The lattice parameter a of TiRu (CsCl type) should reach 3.035 Å, within 0.002 Å. The pressure needed for this is found by PBEsol calculations in VASP 6.6.1. Results can be obtained for 0, 2.5, 5, 7.5 and 10 GPa, but not for intermediate or other settings.

Starting at 7.5 GPa, the result is 3.014 Å. The current value is too low, and pressure usually shortens the lattice parameters. The search therefore moves to 2.5 GPa, which yields 3.034 Å. This satisfies the target within tolerance, and the search ends.